# The volume per atom of crystals of four elements and the search for a given value

Using r2SCAN+D3(BJ) in the unnamed plane-wave code, I calculated the volume per atom for one candidate at a time, to find which of 13 crystals of four elements reaches 12.0 Å³ within 0.6 Å³. The mean atomic mass is already known for every candidate and is listed below:

```
candidate           mean atomic mass (u)
SiGeSnN4 (P2_1/m)                     39
ZrTiZn2O6 (C2/m)                      37
ZrWTe2S2 (P-6m2)                      99
TiMoTe2Se2 (P3m1)                     93
BaBiIO2 (Cmcm)                       101
ScBiS2O (P4/nmm)                      67
HfSn2SeS5 (P3m1)                      73
ScAl2InN4 (P3m1)                      34
Zn6P3BrCl2 (P31m)                     53
Hf4Ta3VSi8 (Pmm2)                     96
Rb4CdAsP (R3m)                        80
Ga5SbTe7Se2 (P3m1)                   101
Nb2SeS3Br4 (Cm)                       68
```

Among crystals of four elements, a higher mean atomic mass has mostly gone together with a larger volume per atom in earlier results, and this guided the search.

I began with Hf4Ta3VSi8, whose volume per atom came out as 16.2 Å³.

This value is too high. A lower mean atomic mass was called for, so I chose Rb4CdAsP, at 80 u, which gave 40.8 Å³.

This went against the rule of thumb: with Rb4CdAsP, the value moved further from the target. Evidently the mean atomic mass is not the only factor, and I continued. To bring the value down, the next crystal needed a lower mean atomic mass. I took ScAl2InN4, with 34 u, and the result was 12.5 Å³.

That result identifies the crystal I was looking for, and no further candidates were examined.